The search seeks, among 9 crystals of space group I-42d that contain sulfur, one with a band gap of 0.4 eV to within 0.1 eV, calculating each candidate in turn with BEEF-vdW in VASP. The table lists the known mean atomic mass of every candidate.

| candidate | mean atomic mass (u) |
|---|---|
| GaAuS2 | 82.70 |
| InAgS2 | 71.70 |
| TlAgS2 | 94.09 |
| AlAgS2 | 49.74 |
| ScCuS2 | 43.16 |
| CuBiS2 | 84.16 |
| LiGaS2 | 35.20 |
| GaCuS2 | 49.35 |
| AgGaS2 | 60.43 |

The choice is guided by earlier results for crystals of space group I-42d that contain sulfur, in which the band gap is mostly smaller where the mean atomic mass is higher.

Starting with LiGaS2, the result is 3.0 eV. To lower the result, TlAgS2, with a higher mean atomic mass of 94.09 u, is calculated next: 0.0 eV. The last two results, joined by a straight line, point to a mean atomic mass near 86.24 u. Among those left, CuBiS2 at 84.16 u is closest, and it gives 0.4 eV. This crystal is therefore the one sought, and the search ends.